Candidates from crystals of space group P3m1 for a given elastic constant C12

Goal: among 13 crystals of space group P3m1, find one with an elastic constant C12 of 40.6 GPa (tolerance 1.0 GPa). Each candidate is calculated separately in GPAW at the LDA level. Known volume per atom values for the candidates, from earlier calculations:

```
candidate	volume per atom (Å³)
Mg3TeS2	24.931
Be2AsI	20.695
MgCdS2	22.822
Zn3Te2Se	24.941
ZnHgSeS	22.870
InBPN	13.325
Ga2TeSe	25.958
Al3AsP2	20.831
MgCdTe2	32.426
ZnHgS2	21.384
HfPI	25.213
HfSeS	22.033
ZrPI	25.412
```

Among crystals of space group P3m1, a larger volume per atom mostly goes with a lower elastic constant C12, according to earlier results. The choice follows this.

Run 1 is ZrPI. Result: 22.7 GPa.

The result is below target. Next comes Be2AsI, whose volume per atom is smaller at 20.695 Å³, and it gives 44.9 GPa.

A straight line through the last two results puts the target at a volume per atom of about 21.609 Å³. Nearest among those left is ZnHgS2 (21.384 Å³), which gives 55.4 GPa.

The result for ZnHgS2 moved away from the target, against the rule of thumb. So the volume per atom is not all that counts. To bring the value down, HfPI is chosen (volume per atom 25.213 Å³, larger). Result: 23.9 GPa.

Drawing a straight line through the two latest points gives a volume per atom of roughly 23.183 Å³. ZnHgSeS, with 22.870 Å³, is nearest and yields 48.8 GPa.

To bring the value down, Zn3Te2Se is chosen (volume per atom 24.941 Å³, larger). Result: 41.2 GPa.

Match found. The search ends with this crystal.